Setting the biaxial strain in the (11-20) plane for a given band gap of Mg2PBr (R3m)

Sought is the biaxial strain in the (11-20) plane at which Mg2PBr (R3m) has a band gap of 0.273 eV (within 0.008 eV). Calculations with PBE in GPAW are used for this. No settings other than -3, -2, -1 and 0 % are accessible for the runs.

First, 0 % is tried. This gives 0.333 eV. Too high a value was returned by the first run, made at an extreme setting. This left settings on a single side, of which −1 % was taken next. It gave 0.276 eV. With this, the target of 0.273 eV is met within the tolerance, and the search is ended.